**Searching crystals of space group P3m1 for a chosen maximum zone-centre phonon frequency without LO shift**

Our target is a maximum zone-centre phonon frequency without LO shift of 314 cm⁻¹, with a tolerance of 20 cm⁻¹, somewhere among 11 crystals of space group P3m1. We calculate the candidates one by one with PET-OMAD-S in UPET. Earlier calculations give the bulk modulus of each candidate, listed in the table below.

| candidate | bulk modulus (GPa) |
|---|---|
| CdSnTeSe | 33 |
| Ga3AlN4 | 187 |
| GaInBAs3 | 71 |
| Li2AlGa2As | 52 |
| Zr3Hf3Al6C10 | 196 |
| HfTi2Mo3N6 | 301 |
| Ti2NbW3N6 | 326 |
| Ga6PN5 | 152 |
| Ga2BSbAs2 | 74 |
| AlGa5In2P8 | 74 |
| Ga3InB2As6 | 74 |

To choose the next candidate, the workflow relies on earlier results for crystals of space group P3m1: in these, a higher bulk modulus mostly comes with a higher maximum zone-centre phonon frequency without LO shift.

We start with Ga6PN5, which gives 676 cm⁻¹.

That is too high, so the next candidate has a lower bulk modulus: CdSnTeSe, with 33 GPa. It gives 148 cm⁻¹.

A linear estimate based on the last two results points to a bulk modulus of about 70 GPa. The nearest candidate still available is GaInBAs3, with 71 GPa. It gives 607 cm⁻¹.

Drawing a straight line through the last two results, we expect the target near a bulk modulus of 47 GPa. The closest remaining candidate is Li2AlGa2As at 52 GPa, which gives 342 cm⁻¹.

At this point the search has run out of useful candidates. Based on what we have computed and on the rule we followed, the wanted crystal should have its bulk modulus somewhere between 33 GPa and 52 GPa. None of the remaining candidates does. The closest we came was Li2AlGa2As, with 342 cm⁻¹.